# Finding the strain along [0001] under uniaxial stress that gives MgGeN2 (P3m1) its wanted maximum zone-centre phonon frequency without LO shift

Calculations with r2SCAN in VASP tell us at which strain along [0001] under uniaxial stress the maximum zone-centre phonon frequency without LO shift of MgGeN2 (P3m1) equals 838 cm⁻¹ within 1 cm⁻¹. Only the settings -1.5, 0, +1.5 and +3 % are available for a run, and the search stays within them.

The search begins at +3 %, which gives 818 cm⁻¹. The search starts at the end of the available range, but the value there is too low. As a result, every remaining candidate lies on one side, and +1.5 % comes next. It yields 826 cm⁻¹. Still not far enough, so the search moves further to 0 %, which gives 834 cm⁻¹. The direction is right, the step too small. At -1.5 %, further along, we obtain 838 cm⁻¹. The search ends here, since the result matches 838 cm⁻¹ within the tolerance.